The task is to find, among 13 crystals that contain scandium, one with a density of states near the Fermi level of 1.071 states/eV per atom within 0.030 states/eV per atom. Each candidate is calculated in turn with PBE in CP2K. All structures come from an earlier relaxation with PBEsol, a different method. For all candidates, the mean atomic mass is given below:

```json
[
  {"candidate": "Sc2MnSO3 (P-6m2)", "mean atomic mass (u)": 32.13},
  {"candidate": "ScZrCu2 (P4/mmm)", "mean atomic mass (u)": 65.82},
  {"candidate": "ScTaFe (Fmmm)", "mean atomic mass (u)": 93.92},
  {"candidate": "Sc2CoSnO6 (P-6m2)", "mean atomic mass (u)": 36.35},
  {"candidate": "ScCrGe2 (Cmcm)", "mean atomic mass (u)": 60.55},
  {"candidate": "NaMg4Sc (F-43m)", "mean atomic mass (u)": 27.53},
  {"candidate": "Na2ScBiSb (P4/nmm)", "mean atomic mass (u)": 84.34},
  {"candidate": "ScN (rock salt)", "mean atomic mass (u)": 29.48},
  {"candidate": "ScNbSi4 (F222)", "mean atomic mass (u)": 41.70},
  {"candidate": "ScGa3B3 (R3m)", "mean atomic mass (u)": 40.94},
  {"candidate": "Sc6InB2Sb (P4/mmm)", "mean atomic mass (u)": 52.79},
  {"candidate": "SrScIr4 (F-43m)", "mean atomic mass (u)": 150.24},
  {"candidate": "ScRuP (P-62m)", "mean atomic mass (u)": 59.00}
]
```

For crystals that contain scandium, earlier results suggest that a higher mean atomic mass mostly comes with a higher density of states near the Fermi level. The candidates are picked with this in mind.

The search begins with ScCrGe2, which gives 0.729 states/eV per atom. That is too low, so a crystal with a higher mean atomic mass comes next: ScTaFe, with a mean atomic mass of 93.92 u. It gives 1.075 states/eV per atom. The search therefore ends here, after two runs, with the crystal that reaches 1.071 states/eV per atom.